Our goal is a crystal with a band gap of 2.057 eV, allowing 0.080 eV either way. There are 9 crystals that contain indium to choose from, and each calculation, done with HSEsol in VASP, covers one of them. A relaxation with PBE provided the crystal structures for these calculations. The candidates and their known mean atomic mass are as follows.

\begin{tabular}{lrr}
\hline
candidate & structure & mean atomic mass (u) \\
\hline
ScAl2InN4 & Pm & 34 \\
InAlN2 & Pmn2\_1 & 42 \\
ScInO3 & R32 & 42 \\
InSb & zinc blende & 118 \\
ScInN2 & R3m & 47 \\
In2CdSe4 & Ama2 & 94 \\
YScAlInN4 & Cm & 41 \\
AlGaIn4P6 & Cm & 62 \\
GaInB2N4 & P-42m & 33 \\
\hline
\end{tabular}

Earlier results for crystals that contain indium show that those with a higher mean atomic mass mostly have a smaller band gap. We use this to guide the choice.

First up is ScAl2InN4, with a result of 3.213 eV. Since the result exceeds the target, the next candidate has a higher mean atomic mass. This is AlGaIn4P6 (62 u), which gives 1.573 eV. From the last two results, a straight line points to a mean atomic mass of about 54 u. Among those left, ScInN2 is closest with 47 u. The calculation gives 2.091 eV. This crystal fits the target, and the search is done.